Using GPAW 26.7.0 with r2SCAN+D3(BJ), we search for the biaxial strain in the (100) plane giving HfSnTe2Se2 (Pm) a density of states near the Fermi level of 0.167 states/eV per atom, within 0.002 states/eV per atom. Any run has to use one of -2.4, -1.2, 0, +1.2 and +2.4 %.

Starting at +1.2 %, the calculation yields 0.213 states/eV per atom.

Too high so far. To find the right direction, a second run at -1.2 % is made, giving 0.168 states/eV per atom. Since this falls within the tolerance, no further run is needed.